The question for this entry: which of 15 crystals of space group Cm has a band gap of 0.806 eV, within 0.070 eV? We calculate the band gap with PBE+rVV10L in VASP 6.6.1, one candidate at a time. The crystal structures were relaxed beforehand with PBE, not with the method used for these values. Each candidate's mean atomic mass is known in advance and given below.

```
candidate	mean atomic mass (u)
Zn2SiSnO6	37.4
Ge3Sn2Te5	109.3
GaInO3	46.5
Al2Ga3In3N8	45.0
LuZrAu3Pt	175.4
ScGaO3	32.5
Ag2As2TeSe2S3	74.7
Al2GaInAsP3	50.8
AlGa3In3BN8	44.0
Ag2As2Te3S3	84.5
Si6GeSnC8	28.5
AlGaIn2AsP3	61.8
Cu2As2TeSe2S3	65.9
Ag2As2Te2SeS3	79.6
Ag2As2Se3S3	69.9
```

To pick candidates we lean on earlier results for crystals of space group Cm: those with a higher mean atomic mass mostly have a smaller band gap.

Our first calculation is for Ag2As2Se3S3: 0.000 eV. The result is below the target. We move to a lower mean atomic mass and pick Si6GeSnC8 (28.5 u), which gives 0.787 eV. That meets the target of 0.806 eV within the tolerance, and the search stops here.